# Ionisation energy of Zr4Se3S5 (single layer) as a function of biaxial strain in its plane

This search looks for the biaxial strain in its plane at which the ionisation energy of Zr4Se3S5 (single layer) comes to 5.92 eV, to within 0.01 eV. PBEsol calculations, run in VASP 6.6.1. Runs are possible only at 0, +0.8, +1.6 and +3.2 %.

At +3.2 % the result is 6.16 eV.

Run one sat at the edge of the available settings and came out too high. With one side left to search, +0.8 % is next. Result: 5.99 eV.

The last two runs put the target at about -0.19 % on a straight line. The closest setting, 0 %, gives 5.92 eV.

That meets the target of 5.92 eV within tolerance. Search closed after three runs.

The table gives all runs described here, in chronological order.

\begin{tabular}{lr}
\hline
strain (\%) & ionisation energy (eV) \\
\hline
3.2 & 6.16 \\
0.8 & 5.99 \\
0 & 5.92 \\
\hline
\end{tabular}